## Finding the strain along [0001] under uniaxial stress that gives ScInN2 (R-3m) the wanted minimum direct gap

So, for ScInN2 (R-3m), we're looking for the strain along [0001] under uniaxial stress where the minimum direct gap comes out at 2.651 eV, within 0.020 eV. Each run is an r2SCAN calculation in the unnamed plane-wave code. Our options for the calculation are -1.5, 0, +1.5 and +3 %. Any answer has to be one of these.

First we try 0 %, which gives 3.016 eV. Higher than we want. A single run can't show the direction, so we take -1.5 % next and get 3.051 eV. We stepped away from the target there. On the other side, at +1.5 %, the result is 2.867 eV. Since the step was in the right direction but too small, +3 % is next, and it gives 2.659 eV. So we are within the tolerance of the target and can stop here.